Here's the question. At what shear strain ε_xz does the shortest interatomic distance of Hf (hcp) reach 3.088 Å, within 0.002 Å? We answer it with PBE calculations in the unnamed code. The choices are 0, +0.29, +0.57, +0.86, +1.14, +1.43, +1.71 and +2 %. Those are the only settings we can run.

At 0 %, the result is 3.139 Å. That's our starting point. The first run used the extreme setting. Its value came out too high. That leaves one direction. We try +0.86 % and get 3.117 Å. Put a straight line through those two points. The target sits at roughly +1.99 %. We run +2 %, the nearest setting, and get 3.089 Å. That is inside the tolerance. We end the search after three runs.